Which of 11 crystals that contain oxygen has a minimum direct gap of 1.08 eV, within 0.10 eV? To answer this, we calculate the minimum direct gap with PBEsol in VASP, one candidate at a time. For each candidate, the formation energy is known from earlier calculations:

```
candidate	structure	formation energy (eV/atom)
CdCo2SnO6	R3	-1.219
Ca3MgO4	Cmmm	-2.932
RbScO2	P6_3/mmc	-2.500
BaHf2O5	C2/m	-3.466
Y2SnPbO6	R32	-2.350
Mg5ZnO6	P-6m2	-2.538
Li3TaO4	I4/mmm	-2.526
LaNbPb2O6	Fm-3m	-2.181
MgZn4O5	Imm2	-1.727
InPO4	Pnma	-2.113
TaInO4	P-4m2	-2.330
```

Among crystals that contain oxygen, earlier results show a general pattern: where the formation energy is higher, the minimum direct gap is mostly smaller. This helps guide the search. The first candidate is InPO4, with a minimum direct gap of 3.04 eV. Too high. CdCo2SnO6, with a higher formation energy of -1.219 eV/atom, comes next. It yields 0.70 eV. As the value falls short of the target, a crystal with a lower formation energy is chosen next. This is MgZn4O5, at -1.727 eV/atom, and the result is 0.99 eV. That is close enough to 1.08 eV, and the search ends with this crystal.